## Finding a crystal with a target elastic constant C11 among crystals of two elements

The task is to find which of 11 crystals of two elements has an elastic constant C11 of 44.31 GPa, within 10.00 GPa. The elastic constant C11 is calculated for one candidate at a time with PBEsol in VASP.

The following table gives the volume per atom for each candidate, as obtained in earlier calculations.

| candidate | structure | volume per atom (Å³) |
|---|---|---|
| CaPd2 | cubic Laves | 18.3 |
| Cs2Se | P6_3/mmc | 39.7 |
| Fe3Pd | Cu3Au type | 12.3 |
| AuSb2 | Pa-3 | 24.7 |
| CsO | P6_3/mmc | 24.5 |
| Ru3Si2 | P-3m1 | 13.7 |
| AgO | P4_2/mmc | 14.3 |
| CoAg2 | fluorite | 17.1 |
| Ti2Zn | P6_3/mmc | 15.5 |
| Cs2O | R-3m | 33.8 |
| CoAg | NiAs type | 13.8 |

In earlier results for crystals of two elements, the elastic constant C11 has mostly been lower where the volume per atom is larger, so the volume per atom serves as a guide for picking candidates.

1. First up is Ru3Si2, with a result of 349.42 GPa.
2. That is too high, so the next candidate has a larger volume per atom: Cs2Se, with 39.7 Å³. It gives 31.78 GPa.
3. The result is below the target. We move to a crystal with a smaller volume per atom, Cs2O at 33.8 Å³, and obtain 23.06 GPa.
4. The result for Cs2O does not follow the rule of thumb and moves away from the target. We keep in mind that the volume per atom is not the only factor and go on. Since the value is too low, we pick CsO, whose volume per atom is smaller at 24.5 Å³. The calculation gives 46.45 GPa.

This crystal therefore meets the target of 44.31 GPa, and the search is complete after four runs.